Which of 9 crystals that contain cadmium has a band gap of 1.5 eV, within 0.1 eV? We calculate the band gap with r2SCAN+D4 in VASP, one candidate at a time.

Earlier calculations give the formation energy of each candidate, listed in the table below.

```
candidate,structure,formation energy (eV/atom)
CdSe,wurtzite,-0.74
CdCl2,R-3m,-1.39
ZnCd2HgSe2S2,R3m,-0.66
Be4CdSe2S3,R3m,-0.98
CdSe,NiAs type,-0.62
MgCd2Te2Se,Cm,-0.79
CdH2O2,P-3m1,-1.19
Mg4CdSe2S3,R3m,-1.44
CdS,zinc blende,-0.83
```

Earlier results tell us something useful here: among crystals that contain cadmium, the band gap is mostly smaller when the formation energy is higher. The choice of candidates follows this trend. First we calculate CdH2O2 and obtain 2.2 eV. Since we are above the target, we move to a higher formation energy and try Be4CdSe2S3, with a formation energy of -0.98 eV/atom. This gives 2.5 eV. Unexpectedly, Be4CdSe2S3 lands further from the target than before. The formation energy alone does not decide the result. We keep searching. We need a lower result, which points to a higher formation energy. CdSe (wurtzite), with -0.74 eV/atom, gives 1.1 eV. Drawing a straight line through the last two points, we expect the target at a formation energy of about -0.81 eV/atom. We pick CdS, whose formation energy of -0.83 eV/atom is nearest, and get 1.6 eV. We have found it: CdS, with 1.6 eV, after four runs.